The strain along [0001] under uniaxial stress at which the transverse strain of Si5Ge3SnC3 (P3m1) reaches 0.193 % within 0.020 % is sought. It is determined by PET-MAD-S 1.6 calculations with UPET. Only -1, -0.5, +0.5 and +1 % are supported as settings for new runs.

The first run, at +1 %, gives -0.235 %. It is known that a crystal that is stretched in one direction usually shrinks across it. With the current value too low, +0.5 % was therefore chosen next, and -0.116 % was obtained. Linear estimation from the last two runs gives about -0.80 %. The run is made at -1 %, the closest available, with the result 0.249 %. The results at -1 % and +0.5 % bracket the target. The next run, at -0.5 %, gives 0.125 %. The search ends without a match. The results for -1 % and -0.5 %, which are adjacent settings, bracket 0.193 %, yet both fall outside the tolerance. -1 % comes closest, at 0.249 %. Linear interpolation places the target at roughly -0.77 %.

The table below gives every run described above, in the sequence in which the runs were carried out.

```
strain (%)  transverse strain (%)
1                          -0.235
0.5                        -0.116
-1                          0.249
-0.5                        0.125
```